The question is which of 14 crystals that contain scandium has a formation energy of -1.51 eV/atom, within 0.10 eV/atom. We calculate the formation energy one candidate at a time, with r2SCAN in the unnamed plane-wave code. From earlier calculations we already know the mean nearest-neighbour distance of every candidate. They are collected here.

```
candidate             mean nearest-neighbour distance (Å)
ScZr3 (Cu3Au type)                                  3.212
ScCu2N2Cl (P-6m2)                                   2.098
Y2Sc5GaN8 (P4/mmm)                                  2.221
ScNb2VB4 (Amm2)                                     2.096
ScAl2BiO6 (R32)                                     1.955
ScGa5N6 (P3m1)                                      1.961
Sc3Al3Ga5BN12 (P31m)                                1.874
Y2ScInN4 (R-3m)                                     2.352
ScAl2InO6 (P-3m1)                                   1.922
YSc2BN4 (I4/mmm)                                    1.873
YSc2In2N5 (C2/m)                                    2.271
Sc2TiSiO7 (Cm)                                      1.774
Sc2AlIn3N6 (Cm)                                     2.020
ScC (rock salt)                                     2.339
```

Among crystals that contain scandium, a larger mean nearest-neighbour distance has mostly gone with a higher formation energy in earlier results. We use this to decide which candidate to try.

1. We start with ScAl2InO6, which gives -3.06 eV/atom.
2. That is too low, so we turn to a crystal with a larger mean nearest-neighbour distance: Y2ScInN4, whose mean nearest-neighbour distance is 2.352 Å. It gives -1.49 eV/atom.

This is the crystal we were looking for, and the search ends here.